My aim is a crystal among 10 crystals that contain bromine with a maximum zone-centre phonon frequency without LO shift of 172 cm⁻¹, give or take 6 cm⁻¹. I run PBE calculations in VASP for one candidate after another. Before choosing, I collected the volume per atom of each candidate from earlier calculations, as shown in the following table.

\begin{tabular}{lrr}
\hline
candidate & structure & volume per atom (Å³) \\
\hline
Cs3Br2Cl & P-6m2 & 48.24 \\
ZrBrCl & P4/nmm & 23.15 \\
TlBr & zinc blende & 52.71 \\
KBr & CsCl type & 32.99 \\
TiBrCl & P4/nmm & 22.60 \\
InTlBrCl & P4mm & 31.52 \\
LaBr3 & P6\_3/m & 32.29 \\
Tl2BrCl & P4/mmm & 31.39 \\
Tl3I2Br & P-6m2 & 42.93 \\
K2PtBr6 & Fm-3m & 32.82 \\
\hline
\end{tabular}

Earlier results for crystals that contain bromine indicate that the maximum zone-centre phonon frequency without LO shift tends to be lower when the volume per atom is larger, so I chose candidates with this in mind.

The first candidate is ZrBrCl, with a maximum zone-centre phonon frequency without LO shift of 230 cm⁻¹. Above target, so the next candidate is KBr, with a larger volume per atom of 32.99 Å³. It gives 76 cm⁻¹. Since the result is too low, I moved to Tl2BrCl, whose volume per atom is smaller at 31.39 Å³. The result is 126 cm⁻¹. The search ends here without a match. Going by my results and the rule that guided the search, the wanted crystal should have a volume per atom from 23.15 Å³ to 31.39 Å³. None of the untried candidates lies in that interval. The nearest I came was 126 cm⁻¹, for Tl2BrCl.